We want to find, among 12 crystals of space group R3, a crystal with a density of 4.982 g/cm³, allowing 0.100 g/cm³ either way. The density is calculated one candidate after another with PET-OMat-S in UPET.

We begin with the mean atomic mass, already known for each candidate and collected in the table.

| candidate | mean atomic mass (u) |
|---|---|
| LaAlBi2O6 | 68 |
| Co3PdSi3Ge | 55 |
| Cr2BiAsO6 | 48 |
| TiNbMn2O6 | 35 |
| Co3PdSi4 | 49 |
| Al5BN6 | 19 |
| Mg2GeSnO6 | 34 |
| HfCd2GeO6 | 57 |
| Co3NiSi4 | 43 |
| Co3PtSi4 | 61 |
| Ti2CrNiO6 | 30 |
| Ti2ZnNiO6 | 32 |

Earlier results give a useful hint here. For crystals of space group R3, a higher mean atomic mass mostly goes together with a higher density, so we can use the mean atomic mass of each candidate to guide the choice.

The search opens with Ti2CrNiO6, whose density is 4.700 g/cm³.

That falls short, so we pick a candidate with a higher mean atomic mass, namely Ti2ZnNiO6 (32 u), which yields 4.981 g/cm³.

This crystal is therefore the one we were looking for.